The aim is to identify, among 11 crystals of space group C2 that contain arsenic, a crystal whose minimum direct gap is 1.40 eV to within 0.10 eV. Candidates are calculated one after another with HSE06@PBE using GPAW. The crystal structures were relaxed beforehand with PBEsol.

The mean atomic mass, known for all candidates, is given in the table below.

| candidate | mean atomic mass (u) |
|---|---|
| Al6SbAs2P3 | 43.9 |
| Zn2Sn2AsP3 | 67.0 |
| Al5Ga2As7 | 57.1 |
| AlAgAs2P2 | 57.8 |
| Al2GaIn2As5 | 72.8 |
| MgCdAs2O7 | 36.2 |
| B3AsO6 | 20.3 |
| Al3Ga2As5 | 59.5 |
| MgZnAs2O7 | 32.0 |
| AlGa2As2P | 57.9 |
| Al3Ga4As7 | 63.2 |

The choice of candidate is guided by earlier results for crystals of space group C2 that contain arsenic: where the mean atomic mass is higher, the minimum direct gap is mostly smaller.

Calculated first, AlGa2As2P has a minimum direct gap of 2.06 eV.

To bring the result down, a crystal with a higher mean atomic mass is chosen, namely Al3Ga4As7 at 63.2 u, and it yields 1.81 eV.

A straight line through the last two results puts the target at a mean atomic mass of about 71.9 u. Of the remaining candidates, Al2GaIn2As5 comes nearest (72.8 u) and gives 1.44 eV.

This value lies within the tolerance, which identifies the crystal sought. The search stops after three runs.